Selection from crystals of space group Pmmm that contain oxygen by band gap

The question was which of 11 crystals of space group Pmmm that contain oxygen has a band gap of 1.50 eV, within 0.06 eV. The band gap was calculated with PBE in CP2K, for one candidate at a time.

Listed below is the formation energy of each candidate, taken from earlier calculations.

| candidate | formation energy (eV/atom) |
|---|---|
| HfTi2GeO8 | -2.743 |
| ZrHfGe2O8 | -2.391 |
| BaSrZrSnO6 | -2.682 |
| Sr2Zr2S3O3 | -2.332 |
| TiNbMo2O8 | -2.253 |
| Sr2Zr2Te3O3 | -1.732 |
| Sr2Zr2Se3O3 | -2.128 |
| W2SiGeO8 | -1.845 |
| Hf4Ti2SiGeO16 | -2.998 |
| SiGePb2O8 | -1.088 |
| ZrTi2WO8 | -2.741 |

The candidates were chosen with the help of earlier results for crystals of space group Pmmm that contain oxygen, in which a higher formation energy mostly goes together with a smaller band gap. A value of 0.00 eV was obtained for ZrTi2WO8, the first candidate. Too low, so the search moved to a lower formation energy, choosing Hf4Ti2SiGeO16 at -2.998 eV/atom. It gave 1.48 eV. This agrees with the target of 1.50 eV within the tolerance, and the search was concluded with this crystal. In total, two runs were made.